**Search over thickness of a film with (001) faces for a target band gap of NaIO4 (I4_1/a)**

The question addressed was at what thickness of a film with (001) faces the band gap of NaIO4 (I4_1/a) would be 2.16 eV, with a tolerance of 0.02 eV. It was answered by a series of PBEsol calculations in Quantum ESPRESSO 7.5. No settings other than 5.9, 8.8, 11.7 and 14.7 Å could be used for the runs.

The first run, at 5.9 Å, gave 2.34 eV.

Because the opening run sat at an extreme of the range and its result exceeded the target, the search continued from the one side left open. Setting 8.8 Å was tried next and yielded 2.15 eV. This met the target of 2.16 eV within the tolerance, and no further runs were made.